Using r2SCAN in VASP, I searched for the thickness of a film with (001) faces at which MgC2 (I4/mmm) has a band gap of 2.7 eV, with a tolerance of 0.1 eV. Only a fixed set of settings was available for the calculations, namely 8.4, 11.2, 14.1 and 16.9 Å, so the answer has to be one of these.

I started at 14.1 Å, which gives 2.5 eV. As the value is too low and the right direction is not yet known, the next run was at 11.2 Å. It gives 2.7 eV. This is within the tolerance, so the search ended here.